The question is at which biaxial strain in the (010) plane the strain normal to the plane of HfGe2SnO8 (Cmm2) reaches −0.7 %, within 0.1 %. This can be answered with calculations using SevenNet-l3i5 in SevenNet. Runs can be set up at -2.4, -1.2, +1.2 and +2.4 %, but not at any setting other than these.

The first run, at −2.4 %, gives 0.8 %. The value so far is too high. Since a crystal that is stretched in a plane usually gets thinner across it, the next setting to try is +1.2 %, which gives −0.4 %. Drawing a straight line through the last two points puts the target near +2.1 %. I used +2.4 %, the closest available setting, and got −0.7 %. This result is close enough to −0.7 %, and the search ends after three runs.